**Matching a target ionisation energy within films that contain gallium**

Calculations with PBE in the unnamed code are used, one candidate at a time, to find which of 13 films that contain gallium reaches an ionisation energy of 4.7 eV, allowing 0.1 eV. Values of the mean nearest-neighbour distance from earlier calculations are available for all candidates and are shown below.

```
candidate,crystal structure,film,mean nearest-neighbour distance (Å)
AlGaIn2N4(11-20),P3m1,8.4 Å,1.954
AlGa4InN6(010),Cm,4.9 Å,1.893
GaIn4P5(11-20),R3m,4.2 Å,2.454
Al2GaAs2P(010),Cm,4.0 Å,2.356
Al3Ga3Sb2As4(010),Cm,18.8 Å,2.513
Ca4LiGaAs4(010),Cm,6.4 Å,2.658
AlGa2As2P(11-20),P3m1,6.0 Å,2.416
GaInSb2(11-20),P3m1,9.1 Å,2.722
AlGaIn2P4(11-20),P3m1,6.1 Å,2.425
Ga2O3(11-20),R-3,5.1 Å,1.855
Ga4SbAsP2(11-20),R3m,6.1 Å,2.423
Ga2SbP(11-20),R3m,8.3 Å,2.448
Ga3InN4(010),Cm,5.0 Å,1.927
```

For films that contain gallium, earlier calculations indicate that where the mean nearest-neighbour distance is larger, the ionisation energy is mostly lower. This trend steers the search.

1. The first candidate is Al2GaAs2P(010), with a calculated ionisation energy of 5.6 eV.
2. As the result is too high, the search moves to a larger mean nearest-neighbour distance and takes GaInSb2(11-20) (2.722 Å), which comes out at 4.8 eV.

The value is close enough to the target of 4.7 eV, so the search ends with this crystal.